### Finding the share of As replaced by P that gives ZnInAsTe (R3m) a chosen maximum zone-centre vibration frequency

The question here is which share of As replaced by P sets the maximum zone-centre vibration frequency of ZnInAsTe (R3m) to 319.7 cm⁻¹, within 2.0 cm⁻¹, and we answer it with PBEsol calculations in the unnamed plane-wave code. Calculations are possible at 0, 33.3, 66.7 and 100 % and at no intermediate or further settings.

We start at 0 % and obtain 227.3 cm⁻¹.

A first result below the target at the outermost setting leaves only one direction open. The search therefore turns to 66.7 % and finds 324.0 cm⁻¹.

The target lies between the results at 0 % and 66.7 %, so we try 33.3 %, which lies between them, and obtain 316.2 cm⁻¹.

Since 33.3 % and 66.7 % are adjacent settings whose results lie on either side of 319.7 cm⁻¹, and neither lies within the tolerance, the search stops here. It reports 33.3 % as the closest, with 316.2 cm⁻¹, and estimates from a straight line that the target corresponds to about 48 %.